Screening crystals that contain lanthanum for a wanted formation energy

Which of these 14 crystals that contain lanthanum reaches a formation energy of −1.3029 eV/atom (within 0.1000 eV/atom)? We check one candidate after another with r2SCAN calculations in VASP 6.6.1.

Here is the mean nearest-neighbour distance of each candidate, taken from earlier calculations.

```
candidate            mean nearest-neighbour distance (Å)
LaAlS3 (R-3c)                                      2.489
La2YAl3O9 (P-3m1)                                  2.025
LaNi2As2 (I4/mmm)                                  2.535
LaNi2Si2 (I4/mmm)                                  2.501
LaYRh2As2 (Imm2)                                   2.652
LaYRu6B4 (P6/mmm)                                  2.331
LaLuCO (R3m)                                       2.468
La2MgTlAg4 (P4/mmm)                                3.112
LaScAl2O6 (Fm-3m)                                  2.006
LaAu2 (P6/mmm)                                     2.934
Ba2LaRuO6 (P-1)                                    2.160
La3Ga2InPt3 (Amm2)                                 2.844
La4Se3S (Pm-3m)                                    3.026
La2TaN3O (Immm)                                    2.146
```

The choice is guided by a trend seen in earlier results for crystals that contain lanthanum: the ones with a larger mean nearest-neighbour distance mostly have a higher formation energy. Our first calculation is for La2MgTlAg4. The result is −0.2805 eV/atom. To bring the value down, we choose a crystal with a smaller mean nearest-neighbour distance, namely La3Ga2InPt3 (2.844 Å). The result is −1.1161 eV/atom. A linear estimate from the last two results points to a mean nearest-neighbour distance of roughly 2.784 Å. The closest remaining candidate is LaYRh2As2, at 2.652 Å, which gives −1.2542 eV/atom. So this crystal matches within the tolerance, and the search stops here.